To identify a crystal with an ionisation energy of 4.97 eV (tolerance 0.05 eV) among 10 films with (010) faces that contain sulfur, candidates were calculated sequentially with PBE in Quantum ESPRESSO 7.5.

Values of band gap for each candidate, from earlier calculations, are listed below.

```
candidate        crystal structure                   film  band gap (eV)
Mg2TeS(010)                     Cm                 10.8 Å            2.3
BiSb3Te4S2(010)                 Cm                  8.3 Å            1.1
GaCuSeS(010)                    Cc                  7.8 Å            1.1
HfPbS3(010)                   Pnma                  3.8 Å            2.3
Si4SO7(010)                      –  9 Å, S at the surface            1.1
InCuSeS(010)                    Cc                 12.2 Å            0.5
CuSbS2(010)                   Pnma                  3.8 Å            0.8
CuAsS(010)                    Pnma                  5.7 Å            0.9
CuAgS(010)                    Cmcm                 10.3 Å            0.5
Zn4CdTeS4(010)                 R3m                  6.0 Å            1.9
```

In earlier results for films with (010) faces that contain sulfur, band gap and ionisation energy mostly increase together. Candidates are chosen accordingly. First run: HfPbS3(010), with an ionisation energy of 6.41 eV. Above target. Next is InCuSeS(010), with a smaller band gap (0.5 eV). Result: 5.00 eV. With this result the target of 4.97 eV is met. This is the crystal sought.